The aim is to find the thickness of a film with (100) faces at which SiO2 (P4_12_12) has an ionisation energy of 8.0 eV, to within 0.1 eV. Runs are made with PBE in VASP. Possible runs are restricted to the settings 5.1, 7.6, 10.2 and 12.7 Å.

We start at 5.1 Å and obtain 8.5 eV. First run: extreme setting, value too high. Only the settings on one side remain, so 10.2 Å comes next. Result: 7.1 eV. The target lies between the results at 5.1 Å and 10.2 Å, so the next run is at 7.6 Å, between them. It gives 8.0 eV. The result falls within the tolerance. No further runs are needed.